# Screening crystals that contain silver for a target formation energy

To find a formation energy of 0.4496 eV/atom within 0.0500 eV/atom among 10 crystals that contain silver, we calculated the candidates one at a time with LDA in GPAW 26.7.0.

The table below lists the volume per atom of each candidate, as found in earlier calculations.

```
candidate,structure,volume per atom (Å³)
LiAg,CsCl type,14.300
Al7Ag,Fm-3m,15.831
ScAgGe,P-62m,17.250
AgAu,WC type,16.476
Cu2AgSn,P-6m2,15.638
LiAgSe,half-Heusler,18.394
SrAgTeF,P4/nmm,20.863
AgMo,WC type,15.406
Li2AgSn,F-43m,16.325
CoAg,NiAs type,13.237
```

Since earlier results for crystals that contain silver show a larger volume per atom mostly going with a lower formation energy, the search follows that pattern when choosing candidates. A first calculation for LiAgSe gives a formation energy of -0.5705 eV/atom. The result is below the target, so the next candidate should have a smaller volume per atom. AgMo, with 15.406 Å³, comes out at 0.4708 eV/atom. AgMo meets the target with 0.4708 eV/atom, after two runs.